The width of the top valence band of CsPbCl3 (cubic perovskite) should come to 2.08 eV, within 0.03 eV. Runs with PBEsol in the unnamed plane-wave code search for the isotropic strain that gives it. Settings are limited to 0, +0.6, +1.2, +1.8, +2.4 and +3 %.

First run at +1.2 %: 2.22 eV. Too high. One run gives no direction, so the second is at +2.4 %, giving 1.98 eV. A straight line through the two latest runs hits the target at about +1.90 %. At +1.8 %, the nearest available setting, the result is 2.09 eV. This is within tolerance of the target, so the search ends.